Tuning the density of Ti4TaC5 (R-3m) by biaxial strain in the (0001) plane

The question here concerns Ti4TaC5 (R-3m): for what biaxial strain in the (0001) plane is its density equal to 7.077 g/cm³, within 0.020 g/cm³? I address it with PBEsol, as implemented in VASP. The available data are limited to the settings -1.5, -0.75, 0, +0.75 and +1.5 %.

I started the search at −1.5 %, where the value comes out as 7.235 g/cm³.

It is known that stretching a crystal usually lowers its density. With the current value too high, this points me towards 0 %, where the result is 7.082 g/cm³. The result falls within the tolerance, and two runs were enough to reach it.